### Tuning the density of TiMoCN (R3m) by pressure

For TiMoCN (R3m), the density should reach 7.477 g/cm³, give or take 0.010 g/cm³. The setting varied is the pressure, and each run uses LDA in VASP 6.6.1. Runs are available only at the following settings: 0, 3, 6 and 9 GPa.

Starting at 0 GPa, the calculation gives 7.312 g/cm³. At this point the value is too low. We know that pressure raises the density. Following that, the next choice is 3 GPa, and the result is 7.377 g/cm³. A linear estimate based on the last two runs suggests 7.6 GPa. Since 9 GPa is the nearest setting available, that is where the next run goes. It gives 7.501 g/cm³. The target lies between the results at 3 GPa and 9 GPa, so the next run is at 6 GPa, between the two. It gives 7.440 g/cm³. Between 6 GPa and 9 GPa there is no available setting, and neither of them comes within the tolerance of the target. The target, 7.477 g/cm³, still lies between their two results. The closer of the pair is 9 GPa, at 7.501 g/cm³, and a straight-line estimate places the target at about 7.8 GPa.